## Search over strain along [0001] under uniaxial stress for a given maximum zone-centre phonon frequency without LO shift of SiC (P6_3mc)

The aim of this series of runs is to find the strain along [0001] under uniaxial stress at which the maximum zone-centre phonon frequency without LO shift of SiC (P6_3mc) reaches 848 cm⁻¹, within 2 cm⁻¹. Each run is a PBE calculation in VASP 6.6.1. Runs can be carried out at 0, +1, +2 and +3 % and at no other settings.

The first run, at 0 %, gives 894 cm⁻¹.

The search began at one end of the settings, where the result turned out too high. Only one direction was left open after that, and the following run, at +1 %, gave 879 cm⁻¹.

Drawing a straight line through the two most recent results puts the target at about +3.1 %. The closest setting that can be used is +3 %, which gives 848 cm⁻¹.

This is within the tolerance of the target, so the search ended here after three runs.